### Finding the biaxial strain in the (11-20) plane that gives InAlN2 (P3m1) the wanted minimum direct gap

Goal: find the biaxial strain in the (11-20) plane that brings the minimum direct gap of InAlN2 (P3m1) to 0.67 eV within 0.02 eV, using PBEsol calculations in VASP 6.6.1. Runs are available only at -2, -1, 0, +1 and +2 %.

My first setting was 0 %, which gives 0.93 eV. This is above the target, but one run alone does not show the trend. The second run, at -1 %, gives 0.97 eV. That step went the wrong way, so I switched to +1 % on the other side. It gives 0.80 eV. The straight line through the last two results meets the target at about +2.5 %. At +2 %, the closest setting, the result is 0.66 eV. This is close enough to the target of 0.67 eV, and the search ends after four runs.

The table below lists every run described above, in the order I made them.

| strain (%) | minimum direct gap (eV) |
|---|---|
| 0 | 0.93 |
| -1 | 0.97 |
| 1 | 0.80 |
| 2 | 0.66 |